This search looked for a band gap of 0.95 eV, within 0.04 eV, among 10 crystals that contain arsenic. The band gap was computed candidate by candidate with PW91 in FLEUR. The calculations used structures relaxed beforehand with PBEsol.

The mean atomic mass of each candidate was already known and is listed below.

```
candidate           mean atomic mass (u)
MgZnSi2As4 (I-4)                    55.7
GaAs (zinc blende)                  72.3
InBAsP (Pmm2)                       57.9
Al2SbAs (P3m1)                      62.7
InAs (rock salt)                    94.9
Cd2AsCl (R3m)                       83.8
Li4AsH (I4_1/a)                     17.3
Al2InAs3 (P3m1)                     65.6
B2SbAs (P-4m2)                      54.6
FeAgAs (P4/nmm)                     79.5
```

Earlier data on crystals that contain arsenic linked a higher mean atomic mass with a smaller band gap in most cases. This relation, limited to crystals that contain arsenic, directed the search.

The search began with Al2SbAs, which gave 0.37 eV.

Too low. A lower mean atomic mass was sought, and Li4AsH, at 17.3 u, gave 0.98 eV.

This crystal met the target, so the search stopped here.